Search for a specified minimum direct gap among crystals of four elements

This memo describes a search among 12 crystals of four elements for one with a minimum direct gap of 1.898 eV, within 0.050 eV. Candidates are calculated one by one with LDA (VWN) in FLEUR. The calculations were performed on structures that had been relaxed beforehand with HSE06. Known values of the mean atomic mass for the candidates are as follows.

| candidate | structure | mean atomic mass (u) |
|---|---|---|
| Ba3ZnP2O | P4/mmm | 79.33 |
| Sr2VAlO6 | Fm-3m | 34.92 |
| Sr2HfTiO6 | P4/mmm | 49.76 |
| Rb2K2Br2O | I4/mmm | 60.71 |
| CdPb2SeS2 | P-3m1 | 111.65 |
| MgPb2SeS2 | P-3m1 | 96.97 |
| LiAlCd2Se4 | I-42m | 71.83 |
| Rb2Li2Br2O | I4/mmm | 51.52 |
| Hf4PdPt3Ge4 | P-43m | 141.34 |
| Zr4PdPt3Ge4 | P-43m | 112.26 |
| Sr2TaAlO6 | Fm-3m | 47.92 |
| Ti4PdPt3Ge4 | P-43m | 97.80 |

Within crystals of four elements, earlier results show a smaller minimum direct gap for most of those with a higher mean atomic mass. This serves as a guide in choosing among the candidates.

The first candidate is Sr2HfTiO6, whose minimum direct gap comes out as 2.010 eV. To lower the result, the next crystal has a higher mean atomic mass: Rb2Li2Br2O, at 51.52 u. Its calculation gives 1.895 eV. This is the crystal in question, and no further candidates are examined.